For GaAs (zinc blende), which volume per atom gives a pressure of −3.1 GPa within 0.4 GPa? Calculations with r2SCAN50 in the unnamed code answer this. Results can be obtained only for 21.234, 22.138, 22.588 and 23.041 Å³.

At 21.234 Å³, the first calculation gives 4.3 GPa. It is known that a smaller volume means a higher pressure. The value is too high, so 22.588 Å³ is the next setting. It gives −1.6 GPa. A linear estimate puts the target near 22.93 Å³. The run at 23.041 Å³, the nearest available, gives −2.9 GPa. The result is close enough to −3.1 GPa. The search ends here, after three runs.